### The band gap of ZrPtS4 (P2/m) as a function of strain along [010] under uniaxial stress

The question here concerns ZrPtS4 (P2/m): for what strain along [010] under uniaxial stress is its band gap equal to 0.607 eV, within 0.007 eV? I address it with PBE+D3(BJ), as implemented in VASP 6.6.1. Calculations are available only at the following settings: -1.5, 0, +1.5 and +3 %.

The run at +3 %, with which I began, gives 0.482 eV. I began at one end of the range of settings, and the result there was too low. All remaining candidates lie on the opposite side, so the second run uses +1.5 %. It gives 0.540 eV. The straight line through the previous two results meets the target near -0.2 %. I chose 0 % as the closest setting and obtained 0.589 eV. The last step went in the right direction but not far enough, so I moved further, to -1.5 %. This gives 0.626 eV. No setting meets the tolerance. The target of 0.607 eV lies between the results for -1.5 % and 0 %, two neighbouring settings, but neither comes close enough. The nearer of the two is 0 %, with 0.589 eV, and a straight line between the two results reaches the target at about -0.7 %.